Exercise: at which pressure does the change in volume per atom of K (bcc) reach -17.210 %, within 1.000 %? We answer this with PBE calculations in GPAW. Consider only 1, 2, 3 and 4 GPa, since runs at any other setting are not possible here.

The first run, at 3 GPa, gives -31.778 %.

The first value lies below the target. A second run at 4 GPa is needed to find the direction, and it yields -36.228 %.

Since the step increased the distance to the target, the next setting is 2 GPa, on the opposite side. It yields -25.794 %.

Drawing a straight line through the last two results puts the target near 0.4 GPa. The closest setting available is 1 GPa. It gives -16.853 %.

The tolerance is satisfied, and the search is complete.